### On the strain along [0001] under uniaxial stress required for a prescribed electronic permittivity of Ca2HN (P-3m1)

This study seeks the strain along [0001] under uniaxial stress that brings the electronic permittivity of Ca2HN (P-3m1) to 5.686, within 0.010, by means of PBEsol calculations with VASP 6.6.1. Calculations could be carried out only at -3, -2, -1 and 0 %.

We begin at 0 %, which gives 5.601.
A result that is too low at the outermost setting leaves only one direction open. The subsequent run therefore used −1 %, for which the value was 5.654.
From a linear estimate through the last two points, the target is expected near −1.6 %. We therefore run at −2 %, the closest available setting, and obtain 5.712.
The search concludes without a suitable setting. Between the neighbouring settings −2 % and −1 % the result passes through the target of 5.686, yet neither value is within the tolerance. Of the two, −2 % comes closest, with 5.712, and a linear estimate places the target at roughly −1.6 %.